### Strain along [001] under uniaxial stress and the transverse strain of CdSe (zinc blende): locating a target value

Find the strain along [001] under uniaxial stress for which the transverse strain of CdSe (zinc blende) equals −1.230 %, within 0.100 %. The calculations use vdW-DF-C09 and run in SIESTA. Calculations are available only at -3, -1.5, +1.5 and +3 %.

Start with −1.5 %. The calculation returns 0.728 %. The value so far is too high. We know that a crystal that is stretched in one direction usually shrinks across it. So the next setting is +1.5 %, on the side this points to. It gives −0.638 %. Draw a straight line through the last two results. It meets the target near +2.8 %. We run at +3 %, the closest setting. The result is −1.279 %. The result lies within the tolerance. We are done after three runs.